This page tracks a search for the strain along [001] under uniaxial stress that brings the density of Zr2HfN3 (I4/mmm) to 9.462 g/cm³ within 0.010 g/cm³, with each run done in VASP 6.6.1 at the PBEsol level. Runs are only possible at the following settings: -1.6, -0.8, 0, +0.8 and +1.6 %.

Starting from +0.8 %, the result is 9.520 g/cm³.

Our current value is too high. Physics points the way here: stretching a crystal usually lowers its density. Following that, we moved to +1.6 % and obtained 9.468 g/cm³.

That is close enough to the target of 9.462 g/cm³, and no further runs are needed.